What share of N replaced by C brings the lattice parameter a of YIn3N4 (Pm-3m) to 4.7736 Å, within 0.0020 Å? This was settled by calculations with PBE, using Quantum ESPRESSO. Calculations are restricted to the settings 0, 6.25, 12.5 and 25 %, and no others can be run.

The first run, at 12.5 %, gave 4.7836 Å.
Too high a value was obtained, and one run does not show which way to go. A second run at 25 % gave 4.7958 Å.
A straight line through the last two runs reaches the target at about 2.3 %. The nearest available setting, 0 %, was run next and gave 4.7656 Å.
From a straight line through the last two runs, the target is expected at about 6.6 %. The closest available setting is 6.25 %, and it gave 4.7743 Å.
With this result the target of 4.7736 Å is reached within the tolerance, and the search was ended after four runs.

For reference, the runs are collected in the table below, in order of execution.

\begin{tabular}{lr}
\hline
share replaced (\%) & a (Å) \\
\hline
12.5 & 4.7836 \\
25 & 4.7958 \\
0 & 4.7656 \\
6.25 & 4.7743 \\
\hline
\end{tabular}